### Finding the pressure at which NaAuC2N2 (R-3) attains a chosen lattice parameter c

I sought the pressure at which the lattice parameter c of NaAuC2N2 (R-3) reaches 25.1672 Å within 0.0200 Å, using r2SCAN+rVV10 calculations in VASP 6.6.1. Calculations can be carried out only at the following settings: 0, 2.5, 5, 7.5 and 10 GPa.

The first run, at 2.5 GPa, gave 25.5358 Å.

Given that pressure usually shortens the lattice parameters, and that the value so far was too high, the appropriate next setting was 5 GPa. At this setting I found 25.4339 Å.

From a linear estimate through the last two points, the target should lie at roughly 11.5 GPa. I chose 10 GPa as the nearest available setting, which gave 25.1541 Å.

The result agrees with the target within the tolerance, and the search was complete after three runs.